# Target change in volume per atom for CuInS2 (I-42d): search over the pressure

The question is at which pressure the change in volume per atom of CuInS2 (I-42d) reaches −5.50 %, within 0.20 %. It is answered by CHGNet 0.3.0+D3(BJ) calculations in the chgnet package. No settings other than 1.5, 3, 4.5 and 6 GPa are accessible for the runs.

A starting run at 4.5 GPa yields −4.27 %. Too high a value is found, but one run does not show the direction. A second run at 3 GPa gives −3.37 %. From a straight line through the last two results, the target is expected near 6.6 GPa. The run is made at 6 GPa and gives −5.59 %. With this, the target of −5.50 % is met within the tolerance, and the search is ended.